Goal: among 14 crystals of two elements, one with a volume per atom of 22.7 Å³, within 0.7 Å³. I run PBE in the unnamed code on the candidates one after the other.

For each candidate I already have the mean atomic mass:

| candidate | structure | mean atomic mass (u) |
|---|---|---|
| Fe2Ir | antifluorite | 101.30 |
| SnS4 | P4/mmm | 49.39 |
| BO | P2_13 | 13.40 |
| Hf4C | R-3m | 145.19 |
| Be3Bi | P6/mmm | 59.00 |
| Bi3S2 | R-3m | 138.21 |
| HfB | zinc blende | 94.65 |
| Nb2H3 | R-3m | 37.77 |
| Si2C3 | P-3m1 | 18.44 |
| CdTe | P3_121 | 120.00 |
| KZn3 | Cu3Au type | 58.81 |
| Cu2O | I4_1/amd | 47.70 |
| Ca3W | P6_3/mmc | 76.02 |
| ScAl3 | R-3m | 31.48 |

Previous results for crystals of two elements link a higher mean atomic mass with a larger volume per atom in most cases, and I choose the next candidate with that in mind. Candidate 1 is Ca3W. Result: 28.8 Å³. Above target. Next candidate: Nb2H3, mean atomic mass 37.77 u, which is lower. It gives 11.4 Å³. The last two results point, along a straight line, to a mean atomic mass near 62.61 u. I ran Be3Bi, whose mean atomic mass is 59.00 u, and got 28.7 Å³. A straight line through the last two results puts the target at a mean atomic mass of about 51.64 u. Among those left, SnS4 comes nearest (49.39 u), and it gives 22.7 Å³. This is within tolerance, so the search ends here after four runs.